# Finding the right pressure for a chosen elastic constant C11 in ZnO (zinc blende)

The goal is an elastic constant C11 of 187.02 GPa for ZnO (zinc blende), give or take 2.00 GPa. The question is what pressure gets there. We use PBEsol calculations in Quantum ESPRESSO to find out. Runs were possible at a fixed set of settings only. These were 0, 1.5, 3 and 6 GPa.

We start at 0 GPa. The result is 171.94 GPa. The search began at an extreme setting. The result came out too low. Only settings on one side can raise it, so 3 GPa is next. The new value is 182.58 GPa. The value moved toward the target but stopped short. The next run, at 6 GPa, gives 193.17 GPa. No setting hits the target. 3 GPa and 6 GPa sit next to each other, and their results bracket 187.02 GPa. Both miss by more than the tolerance allows. 3 GPa comes closest, at 182.58 GPa. Drawing a straight line between them puts the target near 4.3 GPa.